# Which of the crystals with the Heusler structure has the wanted minimum optical phonon frequency: work so far

Among 8 crystals with the Heusler structure, we want one with a minimum optical phonon frequency of 170 cm⁻¹, accepting a deviation of up to 2 cm⁻¹. The candidates are run one by one with PET-OMat-S in UPET 0.3.1. We start from the mean nearest-neighbour distance of each candidate, which earlier calculations provide:

```json
[
  {"candidate": "Mn2MoSi", "mean nearest-neighbour distance (Å)": 2.50},
  {"candidate": "Ni2AgGe", "mean nearest-neighbour distance (Å)": 2.58},
  {"candidate": "TiNi2Cu", "mean nearest-neighbour distance (Å)": 2.51},
  {"candidate": "InNi2Ag", "mean nearest-neighbour distance (Å)": 2.67},
  {"candidate": "Cu2AgGe", "mean nearest-neighbour distance (Å)": 2.67},
  {"candidate": "Ni2AgSi", "mean nearest-neighbour distance (Å)": 2.54},
  {"candidate": "Ni2AgSn", "mean nearest-neighbour distance (Å)": 2.67},
  {"candidate": "MgCd2Ag", "mean nearest-neighbour distance (Å)": 2.96}
]
```

Among crystals with the Heusler structure, a larger mean nearest-neighbour distance has mostly gone together with a lower minimum optical phonon frequency in earlier results. That trend helps decide which candidate to try next. The search begins with MgCd2Ag, with a minimum optical phonon frequency of 92 cm⁻¹. That is too low, so the next candidate should have a smaller mean nearest-neighbour distance. We chose Mn2MoSi, whose mean nearest-neighbour distance is 2.50 Å, and it gives 169 cm⁻¹. This crystal meets the target within the tolerance, so no further candidates were needed after two runs.